## Finding the pressure that gives In3Cu2 (C2/m) a chosen lattice parameter c

For In3Cu2 (C2/m), I searched for the pressure that gives a lattice parameter c of 10.611 Å within 0.007 Å, using calculations with PBEsol in the unnamed plane-wave code. My calculations are limited to the settings 0, 2.5, 5 and 7.5 GPa.

At 0 GPa, where I began, the value came out as 10.704 Å. The value so far was too high. Since pressure usually shortens the lattice parameters, I moved to 2.5 GPa, which gave 10.653 Å. Using the last two runs for a linear estimate, I expected the target at roughly 4.6 GPa. At 5 GPa, the closest setting I had, the result was 10.610 Å. That is close enough to the target of 10.611 Å, and the search ended after three runs.